**Screening crystals that contain platinum for a given density**

The aim is to find, among 12 crystals that contain platinum, a crystal with a density of 13.77 g/cm³, to within 0.40 g/cm³. Each candidate is calculated in turn with PBE in VASP. Known values of the mean atomic mass for the candidates:

| candidate | structure | mean atomic mass (u) |
|---|---|---|
| FePt2 | P-6m2 | 148.7 |
| Rb2Pt | P1 | 122.0 |
| Pd3Pt | Fm-3m | 128.6 |
| CsPtS | P-6m2 | 120.0 |
| Ga2PtCl4 | Amm2 | 68.0 |
| NiPtSi2 | P4mm | 77.5 |
| Pd2Pt | antifluorite | 136.0 |
| PtSe2 | P6/mmm | 117.7 |
| Pd3PtSe4 | F-43m | 103.8 |
| Ga2PtS4 | P3m1 | 66.1 |
| PtP | WC type | 113.0 |
| Pd4Pt | P4/mmm | 124.2 |

Among crystals that contain platinum, a higher mean atomic mass has mostly gone with a higher density in earlier results. This guides which candidate I try next.

The search begins with Pd3PtSe4, with a density of 4.33 g/cm³. That is too low, so I turn to a crystal with a higher mean atomic mass: FePt2, at 148.7 u. It gives 13.98 g/cm³. It matches the target of 13.77 g/cm³, and I stop after two runs.